Selecting from crystals of space group Imm2 by mean nearest-neighbour distance

Among 12 crystals of space group Imm2, a crystal with a mean nearest-neighbour distance of 2.3787 Å, within 0.0300 Å, is sought. Candidates are calculated one after another with PET-MAD-S 1.6, using UPET 0.3.1. The candidates are listed below together with their mean atomic mass, which is known in advance.

| candidate | mean atomic mass (u) |
|---|---|
| Zr2HfCN2 | 66.83 |
| Al2Ga3As3N2 | 51.59 |
| HfTa2NbO8 | 63.44 |
| GeC3 | 27.17 |
| Na2Bi2Se3S | 91.61 |
| Si5Ge | 35.51 |
| B3SbP2 | 36.02 |
| Zr4HfCN4 | 61.14 |
| Au2SnTe3 | 149.24 |
| Ga2Se3 | 75.27 |
| TaNbVC3 | 60.14 |
| Cd2PbS3 | 88.03 |

Among crystals of space group Imm2, earlier results indicate that a higher mean atomic mass mostly goes with a larger mean nearest-neighbour distance. The search uses this as a guide.

Beginning with Zr2HfCN2, the calculation yields a mean nearest-neighbour distance of 2.2904 Å. The result lies below the target. Moving to a higher mean atomic mass, the next candidate is Ga2Se3 (75.27 u), which gives 2.3862 Å. The crystal thus meets the target of 2.3787 Å, and the search concludes.